### Search of crystals of space group Pm that contain nitrogen for a wanted Young's modulus

The question is which of 14 crystals of space group Pm that contain nitrogen has a Young's modulus of 228.2 GPa, within 9.0 GPa. The Young's modulus is calculated with PET-OMat-S in UPET 0.3.1, one candidate at a time. Based on earlier calculations, the candidates have the following formation energy:

```
candidate,formation energy (eV/atom)
ZnAl2SnN4,-0.6636
Y4Sc2InBN8,-1.3436
TaNb3P3N,-0.8570
AlGa2BP2N2,-0.3818
Zr3HfNb2C3N3,-1.2600
Ta2Nb2V2C5N,-0.2065
Al2BAsN4,-0.5433
Si5PbN8,-0.6542
SiGeSn4N8,0.0215
AlGa4In3N8,-0.3762
AlGa2As2N,-0.3043
AlGaSbN,-0.2224
V3Bi3N8,-0.0207
Al3As3N8,-0.1562
```

For crystals of space group Pm that contain nitrogen, earlier results suggest that a higher formation energy usually comes with a lower Young's modulus, so the choice follows that trend. First up is TaNb3P3N, which gives 295.1 GPa. Since the result is above the target, I picked Al2BAsN4, with a higher formation energy of −0.5433 eV/atom, and got 163.0 GPa. Drawing a straight line through the last two points, the target sits near a formation energy of −0.6981 eV/atom. The closest remaining candidate is ZnAl2SnN4 at −0.6636 eV/atom, which gives 222.7 GPa. With that, the search is over, since this crystal meets the target within tolerance.